We look for a crystal among 16 sheets that contain selenium with an effective hole mass of 3.14 mₑ. A deviation of up to 0.10 mₑ is accepted. Each candidate is calculated separately with VASP at the PBE level.

Earlier calculations give the band gap of each candidate. The table below lists them.

```
candidate      band gap (eV)
LaBiSeSO                0.92
Ge8Te5Se3               0.95
Pd2Pt2Te3Se4S           1.31
Ge3Pb5Se8               1.18
ScSbSe3                 1.15
Ge6Sn2Se5S3             1.08
YInSe2Cl2               2.44
ZrHf2SeS5               1.00
W2Se3O                  1.32
ZrPtSe3S                0.56
Bi3Sb3Se5S4             0.63
AlGaIn2Se4              1.57
WMoTe2SeS               1.23
Sc2TeSeS                1.05
Hf2SnSeS5               0.78
Hf2TiSeS5               0.43
```

The choice is guided by earlier results for sheets that contain selenium. They show that a larger band gap mostly comes with a larger effective hole mass.

First up is ZrPtSe3S, with an effective hole mass of 0.34 mₑ.

Below target. The next choice is AlGaIn2Se4, with a larger band gap of 1.57 eV. Its result is 3.12 mₑ.

The result is close enough to the target. So this crystal is the one we wanted.